To find the biaxial strain in the (11-20) plane at which ZnTe (P6_422) has an in-plane stress of -1.6 GPa (within 0.3 GPa), I did a series of WC runs with SIESTA 5.4.2. Bear in mind that the only settings available for runs are -2.4, -1.2, +1.2 and +2.4 %.

The first run, at +1.2 %, gave 1.3 GPa.
So far the value had come out too high. As more stretching needs more tensile stress, the sensible next step was -2.4 %, and that run gave -2.9 GPa.
A linear estimate from the last two points puts the target at roughly -1.3 %, so the next run was at -1.2 %, the closest available setting, giving -1.4 GPa.
That falls within the tolerance, so no further runs were needed.

Below is a summary of each run mentioned above, kept in the order I ran them.

| strain (%) | in-plane stress (GPa) |
|---|---|
| 1.2 | 1.3 |
| -2.4 | -2.9 |
| -1.2 | -1.4 |